Among 15 crystals that contain cadmium, we look for one whose mean nearest-neighbour distance is 2.314 Å, to within 0.040 Å. Each candidate is calculated in turn with r2SCAN, using GPAW.

Before any calculation, we have the mean atomic mass of each candidate, as listed below.

| candidate | structure | mean atomic mass (u) |
|---|---|---|
| Li2CdPb | P-6m2 | 83 |
| ZnCdSnPbAs4 | I-4 | 100 |
| CdF2 | fluorite | 50 |
| MgZn4CdO6 | Cmmm | 41 |
| Zn3CdO4 | P-4m2 | 47 |
| La3CdHg2 | P-3m1 | 155 |
| ZnCdPb2As4 | I-4 | 111 |
| CdNi3C | Pm-3m | 60 |
| NaCd2 | cubic Laves | 83 |
| CdPbS2 | I4/mcm | 96 |
| Nb2Cd3P4 | P-43m | 72 |
| CdAu2GeTe4 | I-42m | 136 |
| Al2CdS2O2 | Imma | 37 |
| AlCdS2Cl | P2/m | 48 |
| AlCdSbS | R3m | 73 |

Among crystals that contain cadmium, a higher mean atomic mass has mostly gone together with a larger mean nearest-neighbour distance in earlier results, and the search makes use of this. First we calculate CdPbS2, which gives 2.726 Å. This is too high, so the next candidate should have a lower mean atomic mass: CdF2, with a mean atomic mass of 50 u. It gives 2.332 Å. Its result lies within the tolerance of the target, so this is the crystal sought, found after two runs.